I searched 14 crystals that contain antimony for a bulk modulus of 48.6 GPa, allowing 3.0 GPa either way, calculating one candidate at a time with PBEsol in VASP 6.6.1. For reference, this table shows the volume per atom of each candidate from earlier calculations.

```
candidate        structure  volume per atom (Å³)
Mg2Ag2BiSb           P-4m2                 23.41
In3Sb                Fm-3m                 26.07
Al3Ga3SbAs3P2           Cm                 22.83
Al3GaSb3As             R3m                 27.49
LuYPt2Sb2            P-4m2                 22.79
SiSb             rock salt                 21.84
NaLaMg4Sb4            P2/m                 28.53
In3SbP2               P3m1                 28.27
AlIn6Sb4P3             R3m                 29.78
Cu3SbTe4             Pm-3m                 22.93
Mg3BiSb               C2/m                 26.66
In6Sb2As3P            P31m                 29.72
CsSb2          cubic Laves                 33.63
B4Sb2AsP             I-42m                 15.09
```

In my earlier results for crystals that contain antimony, those with a larger volume per atom mostly have a lower bulk modulus. I used this to guide the choice, but only within crystals that contain antimony.

I started with In3SbP2, whose bulk modulus came out as 55.6 GPa.

Too high. I picked In6Sb2As3P next, with a larger volume per atom of 29.72 Å³, and obtained 52.0 GPa.

A linear estimate from the last two results points to a volume per atom of about 31.09 Å³. Among those left, AlIn6Sb4P3 with 29.78 Å³ comes closest, and its result was 51.4 GPa.

Since this result is within the tolerance, I stopped here. This is the crystal the search was for.